Using VASP with PBEsol, we screen 11 crystals of space group R3m that contain oxygen one by one for a density of 8.13 g/cm³ within 0.20 g/cm³. Each candidate's mean atomic mass is available beforehand:

| candidate | mean atomic mass (u) |
|---|---|
| ZrSi3O8 | 25.29 |
| Ca3LaTa3O12 | 52.31 |
| SrAlInO4 | 41.92 |
| HfSi3O8 | 32.56 |
| ZnAlGaO4 | 32.30 |
| NaNO3 | 17.00 |
| CdO | 64.20 |
| ZrNbPb2O6 | 69.45 |
| TiSi3O8 | 21.68 |
| Ba3TiMoO8 | 52.60 |
| HfSnCO | 81.30 |

Among crystals of space group R3m that contain oxygen, a higher mean atomic mass has mostly gone with a higher density in earlier results, and this guides the search. For Ca3LaTa3O12, the first candidate, the density is 6.91 g/cm³. The value is too low. CdO, with a higher mean atomic mass (64.20 u), gives 6.53 g/cm³. The result of CdO moved away from the target, against the rule of thumb, so the mean atomic mass is not all that counts. The search continues. To raise the result, the next candidate has a higher mean atomic mass: HfSnCO at 81.30 u, yielding 8.15 g/cm³. With this result, the crystal matching 8.13 g/cm³ is found.